A search for a set surface energy across films with (0001) faces

We search 14 films with (0001) faces for a surface energy of 2.0 J/m² within 0.1 J/m², running LDA in SIESTA on one candidate after another. The following table gives the mean nearest-neighbour distance of the candidates, taken from earlier calculations.

| candidate | crystal structure | film | mean nearest-neighbour distance (Å) |
|---|---|---|---|
| Mg(0001) | hcp | 10.3 Å | 3.13 |
| Sb(0001) | R-3m | 11.0 Å | 2.92 |
| Na3P(0001) | P6_3/mmc | 8.8 Å | 2.84 |
| Li5In4(0001) | P-3m1 | 8.8 Å | 2.82 |
| Ag3Au2(0001) | R-3m | 11.8 Å | 2.85 |
| CoNi2(0001) | CdI2 type | 18.0 Å | 2.40 |
| Cd(0001) | hcp | 7.9 Å | 2.95 |
| Ni3Sn(0001) | P6_3/mmc | 4.2 Å | 2.44 |
| In3Ni2(0001) | P-3m1 | 10.6 Å | 2.59 |
| Si3N4(0001) | P6_3/m | 5.9 Å | 1.66 |
| GeO2(0001) | P3_121 | 11.2 Å | 1.76 |
| Na3Bi(0001) | P6_3/mmc | 19.3 Å | 3.09 |
| In2O3(0001) | R-3c | 7.3 Å | 2.06 |
| RhRu2(0001) | CdI2 type | 13.2 Å | 2.61 |

Earlier results for films with (0001) faces show that a larger mean nearest-neighbour distance mostly goes with a lower surface energy. This guides the choice of the next candidate.

Starting with CoNi2(0001), we obtain 2.8 J/m². The result exceeds the target. We move to a larger mean nearest-neighbour distance and take Li5In4(0001) (2.82 Å), which yields 0.8 J/m². A linear estimate places the target at about 2.57 Å in mean nearest-neighbour distance, so we run In3Ni2(0001), whose mean nearest-neighbour distance of 2.59 Å is nearest. The result is 1.4 J/m². From the last two results, a linear estimate gives a mean nearest-neighbour distance of about 2.36 Å. The closest candidate left is Ni3Sn(0001) (2.44 Å), which gives 2.0 J/m². This crystal satisfies the target of 2.0 J/m² within the tolerance, and the search closes after four runs.